**Matching a target shear modulus within a set of crystals with the fluorite structure**

We search 12 crystals with the fluorite structure for a crystal with a shear modulus of 27 GPa, accepting deviations up to 3 GPa. Each candidate is calculated separately with PET-OMat-S in UPET.

Values of the mean nearest-neighbour distance from earlier calculations are available for all candidates and are listed below.

| candidate | mean nearest-neighbour distance (Å) |
|---|---|
| ZrO2 | 2.216 |
| ZrS2 | 2.712 |
| ScH2 | 2.071 |
| RuSi2 | 2.459 |
| NiGe2 | 2.479 |
| TiAl2 | 2.687 |
| NbH2 | 1.983 |
| CoGe2 | 2.448 |
| TiO2 | 2.094 |
| HfO2 | 2.196 |
| NiAs2 | 2.548 |
| FeSi2 | 2.339 |

For crystals with the fluorite structure, earlier results indicate that a larger mean nearest-neighbour distance mostly comes with a lower shear modulus, so the next candidate is picked accordingly.

As the first candidate we take ScH2. Its shear modulus comes out at 48 GPa. To bring the value down toward the target, a crystal with a larger mean nearest-neighbour distance is chosen next: ZrO2, at 2.216 Å, which gives 104 GPa. For ZrO2 the result departs from the target instead of approaching it, so the mean nearest-neighbour distance cannot be all that matters. The search goes on from here. Because the last result is too high, we move to ZrS2, whose mean nearest-neighbour distance of 2.712 Å is larger. The calculation yields 27 GPa. This crystal thus meets the target within the tolerance, which concludes the search after three runs.